The aim is to find the strain along [110] under uniaxial stress at which the minimum optical phonon frequency of Si (diamond) equals 495.8 cm⁻¹ to within 0.4 cm⁻¹. Calculations were performed with PBE in GPAW. Within this data set, the setting takes the values -1.5, -0.75, +0.75 and +1.5 % only.

Starting at -1.5 %, the calculation gives 504.4 cm⁻¹. A value that is too high at the very end of the range leaves only the settings on one side to be tried, and the search accordingly moved to -0.75 %, where the result was 503.8 cm⁻¹. The last step went in the right direction but not far enough, so the next run was made further on, at +0.75 %. It gives 499.6 cm⁻¹. A linear estimate based on the last two runs gives about +2.11 %. Of the available settings, +1.5 % is closest. It yields 495.7 cm⁻¹. This value lies within the tolerance of the target, and the search stops here.